This memo covers a search through 10 crystals of two elements for a transverse speed of sound of 3.4 km/s, with a tolerance of 0.1 km/s. I run PET-OMat-S calculations in UPET on one candidate at a time. The table below lists the mean nearest-neighbour distance of each candidate from earlier calculations.

| candidate | mean nearest-neighbour distance (Å) |
|---|---|
| TbBi (rock salt) | 3.178 |
| Y3Ag4 (R-3) | 2.950 |
| KF (rock salt) | 2.711 |
| La3Al (Cu3Au type) | 3.520 |
| ScH2 (fluorite) | 2.071 |
| SnO2 (Pbcn) | 2.066 |
| NbCo2 (cubic Laves) | 2.513 |
| Co3O4 (Fd-3m) | 1.933 |
| MnAu5 (Cmmm) | 2.863 |
| Lu5Sn3 (P6_3/mcm) | 3.052 |

Earlier results for crystals of two elements show that those with a larger mean nearest-neighbour distance mostly have a lower transverse speed of sound. This relation guides the choice among the candidates. I began with MnAu5. Its transverse speed of sound comes out as 1.1 km/s. That is too low, so the next candidate should have a smaller mean nearest-neighbour distance. I chose Co3O4, whose mean nearest-neighbour distance is 1.933 Å. It gives 3.6 km/s. A straight line through the last two points gives a target mean nearest-neighbour distance of roughly 2.007 Å. Among those left, SnO2 is closest at 2.066 Å, and its result is 3.4 km/s. This is the crystal I was looking for, so the search ends here.